ZnSnAs2 (I-42d): steering its in-plane stress with the biaxial strain in the (001) plane

At which biaxial strain in the (001) plane does the in-plane stress of ZnSnAs2 (I-42d) reach -0.98 GPa, to within 0.09 GPa? Calculations with HSE06 in the unnamed plane-wave code answer the question. The available runs cover -1, -0.5, +0.5 and +1 % and nothing in between.

At +1 %, the first calculation yields 0.90 GPa. It is known that more stretching needs more tensile stress. With the current value too high, the search moves to +0.5 % and obtains 0.46 GPa. The last two results, joined by a straight line, suggest about -1.14 %. At -1 %, the nearest setting on offer, the value is -0.99 GPa. This is within tolerance, so -1 % is the answer, giving -0.99 GPa after three runs.

For reference, the runs appear below in the sequence in which they were made.

```json
[
  {"strain (%)": 1, "in-plane stress (GPa)": 0.90},
  {"strain (%)": 0.5, "in-plane stress (GPa)": 0.46},
  {"strain (%)": -1, "in-plane stress (GPa)": -0.99}
]
```